# Setting the density of MgTi2O5 (Cmcm) by adjusting the pressure

The aim of this search is to find the pressure at which the density of MgTi2O5 (Cmcm) reaches 3.634 g/cm³, within 0.009 g/cm³. The question is answered with rigid-ion Morse calculations in LAMMPS. Runs can be carried out only at 0, 3, 6 and 9 GPa, so the answer has to be found among these settings.

At 0 GPa, the first run gives a value of 3.564 g/cm³. Pressure raises the density, as is known from physics. With the current value too low, this fixes the side on which the next setting lies, and 6 GPa was therefore run. Its result was 3.691 g/cm³. A straight line through the last two results reaches the target at about 3.3 GPa. The nearest available setting is 3 GPa, which gives 3.630 g/cm³. This is close enough to the target to end the search, which took three runs in total.